On the strain along [111] under uniaxial stress at which Li2InPd (F-43m) attains a prescribed transverse strain

Calculations with SIESTA 5.4.2, using RPBE, are employed to determine the strain along [111] under uniaxial stress at which the transverse strain of Li2InPd (F-43m) equals -0.23 % to within 0.04 %. Calculations are, however, available only at -2, -1, +1 and +2 %, so the answer must be drawn from these settings alone.

The calculation at -2 % returns 0.47 %. Because a crystal that is stretched in one direction usually shrinks across it, a value that is too high indicates which side of the range to explore. The next run, at -1 %, yields 0.24 %.

Taking the last two results to lie on a straight line gives an estimate of about +1.0 %, and the run is made at the nearest available setting, +1 %. It gives -0.21 %. This agrees with the target of -0.23 % to within the tolerance, and the search ends after three runs.